### Dependence of the ionisation energy of ZrHfSe4 (single layer) on share of Se replaced by S

For ZrHfSe4 (single layer), the share of Se replaced by S is varied until the ionisation energy is within 0.04 eV of 7.03 eV. All runs use HSE06 in VASP 6.6.1. The calculations use structures previously relaxed with PBE. The permitted settings are 0, 37.5, 62.5, 75 and 100 %. No other values can be requested.

Starting value: 6.32 eV at 37.5 %.
Below target, direction unknown. Next run at 62.5 %: 6.54 eV.
The previous step was too small. Going further, to 100 %, gives 7.02 eV.
This value meets the target within the tolerance, and the search is finished after three runs.